# Screening crystals that contain aluminium for a target density

The question is which of 14 crystals that contain aluminium has a density of 8.14 g/cm³, to within 0.40 g/cm³. Candidates are calculated one after the other with PBEsol+D3 in GPAW. For each candidate the mean atomic mass is known in advance, as listed below.

```
candidate                 mean atomic mass (u)
TiAl (WC type)                              37
AlNi (P4/mmm)                               43
Ti3Al (P-6m2)                               43
AlCo3 (Cu3Au type)                          51
AlCu (CsCl type)                            45
AlRu (CsCl type)                            64
AlIr (CsCl type)                           110
MgAl2Ge2 (P-3m1)                            45
AlPt (CsCl type)                           111
KAlO3 (cubic perovskite)                    23
TiAl3 (Pmm2)                                32
Al2Cu (I4/mcm)                              39
Al2Cu (I4/mmm)                              39
Al2Cu (P4/mmm)                              39
```

Earlier results for crystals that contain aluminium show that a higher mean atomic mass mostly goes with a higher density. This trend guides the choice of candidates. The first candidate is Ti3Al. Its density comes out as 4.43 g/cm³. Too low a value calls for a higher mean atomic mass. The candidate AlCo3, with 51 u, is calculated next and gives 7.90 g/cm³. This crystal meets the target of 8.14 g/cm³ within the tolerance. Two runs were needed in total.